Using AM05 in SIESTA, the effective hole mass is calculated candidate by candidate until one of the 8 crystals that contain boron comes within 0.040 mₑ of 2.043 mₑ. Earlier calculations give the band gap for every candidate, as listed here.

\begin{tabular}{lrr}
\hline
candidate & structure & band gap (eV) \\
\hline
InBN2 & P3m1 & 0.790 \\
Al2GaBN4 & I-42m & 2.994 \\
RbZn2BCl2O3 & R32 & 4.200 \\
GaBSbP & P3m1 & 0.712 \\
LiBS2 & R3m & 0.818 \\
Ga2BN3 & R3 & 2.611 \\
AlBN2 & P3m1 & 4.056 \\
ScAlB2N4 & Pm & 2.146 \\
\hline
\end{tabular}

For crystals that contain boron, earlier results suggest that the effective hole mass is mostly larger where the band gap is larger. Candidates are chosen with this in mind. The search begins with InBN2, which gives 0.367 mₑ. Since the value is below the target, a candidate with a larger band gap is chosen: RbZn2BCl2O3, at 4.200 eV. Its result is 2.063 mₑ. The search ends here, since this crystal meets the target of 2.043 mₑ.